The task is to find the share of Se replaced by Te at which Sn4Se3S5 (R3m) has a formation energy of −0.413 eV/atom, to within 0.007 eV/atom. Each run uses r2SCAN in VASP 6.6.1. Runs can only be done at 0, 33.3, 66.7 and 100 %. Nothing in between is available.

At 0 %, the first calculation yields −0.463 eV/atom. Run 1 was at an end of the available range. The value was too low. The search continues on the one remaining side. Setting 66.7 % gives −0.363 eV/atom. From a linear estimate through the last two points, the target lies near 33 %. The closest available setting, 33.3 %, yields −0.411 eV/atom. The target of −0.413 eV/atom is met within the tolerance, and the search finishes after three runs.

Each run described in this section is given in the table, ordered by when it was made.

| share replaced (%) | formation energy (eV/atom) |
|---|---|
| 0 | −0.463 |
| 66.7 | −0.363 |
| 33.3 | −0.411 |